Searching crystals that contain tellurium for a wanted minimum direct gap

This search goes through 13 crystals that contain tellurium to find a minimum direct gap of 1.213 eV, within 0.040 eV. We calculate the minimum direct gap with r2SCAN+D3(BJ) in VASP for one crystal at a time. For each candidate, the mean nearest-neighbour distance is already known from earlier calculations:

| candidate | structure | mean nearest-neighbour distance (Å) |
|---|---|---|
| BiSb3Te5Se | R3m | 3.02 |
| Sb4Te4SeS | P2/m | 2.95 |
| Bi3SbTe6 | R3m | 3.08 |
| BiSbTe3 | P3m1 | 3.06 |
| W2TeSe3 | C2/m | 2.56 |
| BeTe | P-3m1 | 2.45 |
| MoTeSe | C2/m | 2.59 |
| Ga8Te2Se3S3 | Cm | 2.43 |
| Sc2Te2S | Cm | 2.71 |
| Ga4TeSe3 | Cm | 2.47 |
| Sn4TeS7 | P3m1 | 2.61 |
| Mo2TeSe2S | P2_1/m | 2.49 |
| WMoTeSe3 | P3m1 | 2.56 |

To choose among the candidates, the search uses what earlier results show for crystals that contain tellurium, namely that a larger mean nearest-neighbour distance mostly comes with a smaller minimum direct gap. Starting with Sc2Te2S, we find a minimum direct gap of 0.352 eV. The result lies below the target. We therefore turn to Ga8Te2Se3S3, whose mean nearest-neighbour distance of 2.43 Å is smaller, and obtain 1.301 eV. A linear estimate from the last two results points to a mean nearest-neighbour distance near 2.46 Å. The closest remaining candidate is BeTe (2.45 Å), which yields 3.023 eV. BeTe does not follow the rule of thumb: its result lies further from the target, so more than the mean nearest-neighbour distance matters. A larger mean nearest-neighbour distance should bring the value down, so we try Sn4TeS7 (2.61 Å) and find 1.135 eV. Joining the last two results by a straight line, we expect the target at a mean nearest-neighbour distance of about 2.60 Å. MoTeSe, at 2.59 Å, lies nearest and gives 1.227 eV. This crystal is therefore the one the search looks for.